Screening crystals of space group P4/mmm that contain oxygen for a target density

The question was which of 14 crystals of space group P4/mmm that contain oxygen had a density of 6.37 g/cm³, within 0.10 g/cm³. The density was calculated for one candidate at a time with PBE in VASP.

The search made use of the mean atomic mass, known for every candidate, as listed in the following table.

| candidate | mean atomic mass (u) |
|---|---|
| YCd4AsO4 | 67.75 |
| LuY2ClO4 | 56.53 |
| CdSnO2 | 65.78 |
| Ba3HfSn2O9 | 64.79 |
| SrLi2TaNbO7 | 40.61 |
| Zr2AgSbO6 | 50.81 |
| Sr2NiOsO6 | 52.02 |
| AgHgO | 108.15 |
| La2AlCoO6 | 45.97 |
| Y2TiMnO6 | 37.66 |
| CsTi2BiO6 | 53.36 |
| MoSO6 | 28.00 |
| HfGeO4 | 52.52 |
| CsLaSb2O7 | 57.03 |

In selecting candidates, I relied on the trend found earlier for crystals of space group P4/mmm that contain oxygen: those with a higher mean atomic mass mostly showed a higher density.

The search began with Zr2AgSbO6, which gave 6.04 g/cm³. This was too low, so a crystal with a higher mean atomic mass was tried next: LuY2ClO4, with a mean atomic mass of 56.53 u. It gave 5.62 g/cm³. The result for LuY2ClO4 moved away from the target, against the rule of thumb, which showed that the mean atomic mass was not all that mattered. The search was continued. As the result lay below the target, YCd4AsO4 was taken next for its higher mean atomic mass of 67.75 u, and it gave 6.43 g/cm³. This crystal met the target within the tolerance, which concluded the search after three runs.